Control of the density of In5Sb3As2 (R3m) by pressure

Calculations with PBE in VASP 6.6.1 were used to find the pressure at which In5Sb3As2 (R3m) has a density of 5.422 g/cm³, within 0.010 g/cm³. The calculations are limited to 0, 0.5, 1 and 2 GPa.

We started at 0 GPa and obtained 5.361 g/cm³. So far the result is too low. It is known that pressure raises the density. The search therefore moves to 1 GPa. There the value is 5.489 g/cm³. The last two runs define a straight line that meets the target at roughly 0.48 GPa. The nearest setting we could use was 0.5 GPa, and it gave 5.426 g/cm³. This meets the tolerance. In total, the search required three runs.